Finding the pressure that brings BN (P6_3/mmc) to a chosen volume per atom

This search asks which pressure gives BN (P6_3/mmc) a volume per atom of 8.23 Å³, to within 0.02 Å³. Each step is an LDA calculation in SIESTA. Each candidate setting must come from this list: 0, 1, 2 and 3 GPa.

The first run, at 0 GPa, gives 8.54 Å³. The value so far is too high. Since pressure lowers the volume per atom, the next run moves to 1 GPa, which gives 8.37 Å³.

Drawing a straight line through the two latest points puts the target near 1.8 GPa. At 2 GPa, the nearest setting we can use, the value is 8.24 Å³. This one is within the tolerance, and the search finishes.